Worked example: choosing from crystals that contain aluminium by shear modulus

Among 16 crystals that contain aluminium, which one has a shear modulus equal to 107 GPa, to within 4 GPa? We answer this by calculating the shear modulus of candidates in turn, using LDA in GPAW 26.7.0.

From earlier calculations, the formation energy of each candidate is already known, as listed below.

```
candidate      structure  formation energy (eV/atom)
AlCo           CsCl type                      −0.675
HfAlAu      half-Heusler                      −0.594
Al2CuRh           P4/mmm                      −0.658
Al2CuAgS4            I-4                      −0.883
Ca2NbAlO6          Fm-3m                      −3.359
Al3Ru4Si           Im-3m                      −0.674
AlGaIn2Sb4         P-42m                      −0.110
Al2CoIr           P4/mmm                      −0.796
Al3Rh         Cu3Au type                      −0.488
AlB3P4             P-43m                      −0.228
AlInO3               R3c                      −2.604
TiAlCu2          Heusler                      −0.342
Al2GaSbAs2         I-4m2                      −0.283
AlNiCu              Imm2                      −0.372
AlGaBAs3            P3m1                      −0.070
Al2InAs2P          I-4m2                      −0.406
```

In earlier results for crystals that contain aluminium, those with a higher formation energy have mostly had a lower shear modulus, so we choose candidates with this in mind.

Take Al2CuRh first. Its calculated shear modulus is 75 GPa. The result is below the target. The next candidate should have a lower formation energy, and Al2CuAgS4, at −0.883 eV/atom, gives 30 GPa. Contrary to the rule of thumb, Al2CuAgS4 takes us further from the target. Clearly the formation energy does not settle the matter alone, and we continue. To bring the value up, we move to AlInO3, whose formation energy of −2.604 eV/atom is lower. Its result is 108 GPa. This is the crystal we were looking for, so the search ends here.